We search among 10 scandium-doped crystals for one with a maximum gap near the Fermi level of 1.96 eV within 0.09 eV, computing one candidate at a time with PBEsol in the unnamed code.

The table below lists the distance to the site's neighbours of each candidate from earlier calculations.

| candidate | crystal structure | defect | mean distance to neighbours (Å) |
|---|---|---|---|
| LuTa2InO8 | P2 | Sc-doped, cell of 48 atoms | 2.127 |
| SrTiO3 | cubic perovskite | Sc-doped, cell of 40 atoms | 2.655 |
| CaMoO4 | I4_1/a | Sc-doped, cell of 48 atoms | 2.257 |
| BaLaAlS4 | P2_1/m | Sc-doped, cell of 28 atoms | 2.667 |
| Mg2InAgTe4 | I-42m | Sc-doped, cell of 40 atoms | 2.772 |
| LiTaO3 | R3c | Sc-doped, cell of 70 atoms | 2.073 |
| K2NaAlF6 | Fm-3m | Sc-doped, cell of 40 atoms | 1.984 |
| KLaHf2O6 | I-42m | Sc-doped, cell of 40 atoms | 2.056 |
| LiNbO3 | R3c | Sc-doped, cell of 40 atoms | 2.120 |
| BaSr2Ti3O9 | P-3m1 | Sc-doped, cell of 30 atoms | 2.055 |

Among scandium-doped crystals, a larger distance to the site's neighbours has mostly gone together with a smaller maximum gap near the Fermi level in earlier results, and the search makes use of this. We begin with Sc-doped LiTaO3 and find 3.66 eV. This is too high, so we take a crystal with a larger distance to the site's neighbours next: Sc-doped CaMoO4, whose distance to the site's neighbours is 2.257 Å. It gives 3.10 eV. Drawing a straight line through the last two results, we expect the target at a distance to the site's neighbours of about 2.632 Å. The nearest candidate left is Sc-doped SrTiO3 (2.655 Å), which yields 2.00 eV. That is within the tolerance, so the search has found its crystal.